Matching a set maximum zone-centre phonon frequency without LO shift within crystals of space group P3m1

Candidates: 14 crystals of space group P3m1. Target: a maximum zone-centre phonon frequency without LO shift of 496.7 cm⁻¹, within 10.0 cm⁻¹. Method optB88-vdW, code CP2K 2026.2, one candidate per run.

The table lists the mean nearest-neighbour distance of every candidate, taken from earlier calculations.

```
candidate  mean nearest-neighbour distance (Å)
In2SbAs                                 2.7449
HfSnSe2S2                               2.6582
ZrHfSe3S                                2.6478
SnSeS                                   2.6977
Pt2TeSe2S                               2.5638
Al2PN                                   2.0358
In2PN                                   2.3071
Hf2TeSe2S                               2.6731
Ga2PN                                   2.0991
W2Te3Se                                 2.7045
Si5Ge                                   2.3728
NbWTe2Se2                               2.6683
GaInAsN                                 2.2813
HfTiNbN3                                2.1790
```

Among crystals of space group P3m1, a larger mean nearest-neighbour distance mostly goes with a lower maximum zone-centre phonon frequency without LO shift, according to earlier results. The search uses this. The first candidate is Pt2TeSe2S, with a calculated maximum zone-centre phonon frequency without LO shift of 296.4 cm⁻¹. The result falls short of the target. Next is a crystal with a smaller mean nearest-neighbour distance, HfTiNbN3 (2.1790 Å), which gives 550.5 cm⁻¹. A linear estimate from the last two results gives a mean nearest-neighbour distance of about 2.2605 Å. The closest remaining candidate is GaInAsN (2.2813 Å), which yields 565.1 cm⁻¹. With GaInAsN, the result went the wrong way, so the mean nearest-neighbour distance is not all that counts. The search goes on from here. Since the value is above the target, a candidate with a larger mean nearest-neighbour distance follows: Si5Ge, at 2.3728 Å. Result: 492.1 cm⁻¹. The target value 496.7 cm⁻¹ is met by this crystal, and the search stops.